The aim is to identify, among 14 crystals of four elements, one with a band gap of 2.600 eV within 0.100 eV. The candidates are calculated one after the other with LDA in VASP. The crystal structures had been relaxed beforehand with HSE06+D3.

For all candidates the mean atomic mass is known in advance. The values are given in the following table.

| candidate | structure | mean atomic mass (u) |
|---|---|---|
| H2C4SN | P2_1/c | 12.0 |
| TeH4CN2 | Pnma | 21.5 |
| H5C5N3O | P-1 | 8.8 |
| In2Bi2Te3S3 | Pm | 112.7 |
| H5C5SN3 | P-1 | 9.9 |
| HC4NCl | P-1 | 14.1 |
| Al2Bi2Te3S3 | Pm | 95.1 |
| H2SeC4N | P2_1/c | 17.9 |
| H4CSN2 | P2_1/c | 9.5 |
| H4CSN2 | Pnma | 9.5 |
| H4SeCN2 | P-42_1m | 15.4 |
| Bi2Sb2Te3S3 | Pm | 114.0 |
| Y2Bi2Te3S3 | Pm | 107.5 |
| RuC3Br2O3 | C2/m | 38.3 |

Among crystals of four elements, earlier results indicate that the band gap is mostly smaller where the mean atomic mass is higher. The candidates are selected with this in mind.

For the first candidate, Al2Bi2Te3S3, the calculation gives 0.452 eV. Since the value falls short of the target, a candidate with a lower mean atomic mass is chosen, namely H2SeC4N (17.9 u). The calculation yields 2.745 eV. A straight line through the last two results places the target at a mean atomic mass of about 22.8 u. Of the candidates left, TeH4CN2 comes nearest, with 21.5 u, and it gives 2.595 eV. The result lies within the tolerance of the target, so this is the crystal that was looked for, and the search is concluded after three runs.